### Screening the minimum direct gap of crystals that contain nitrogen

Among 8 crystals that contain nitrogen, we seek one whose minimum direct gap is 1.49 eV within 0.07 eV, calculating candidates one by one with optB86b-vdW in VASP. Before these calculations, the geometries were relaxed with rVV10. Each candidate comes with a known mean atomic mass, listed here.

| candidate | mean atomic mass (u) |
|---|---|
| SiPb2N2Cl2 (C2/m) | 77.3 |
| AlBN2 (Pmma) | 16.5 |
| GaB3P2N2 (Pmm2) | 24.0 |
| Al4B4PN7 (Pm) | 17.5 |
| InBN2 (Pmma) | 38.4 |
| AlB3N4 (Amm2) | 14.4 |
| ScBN2 (Pmma) | 20.9 |
| AlBN2 (Amm2) | 16.5 |

For crystals that contain nitrogen, earlier results link a higher mean atomic mass with a smaller minimum direct gap in most cases, which indicates where to look next.

InBN2 comes first and gives 0.22 eV. The value is too low, which points to a lower mean atomic mass. The next candidate, AlB3N4 at 14.4 u, gives 2.73 eV. Following a straight line through the two latest results, the target lies at a mean atomic mass near 26.3 u, so GaB3P2N2 (24.0 u), the nearest remaining candidate, is tried and gives 1.45 eV. With this result the crystal sought is found, and no further candidates are examined.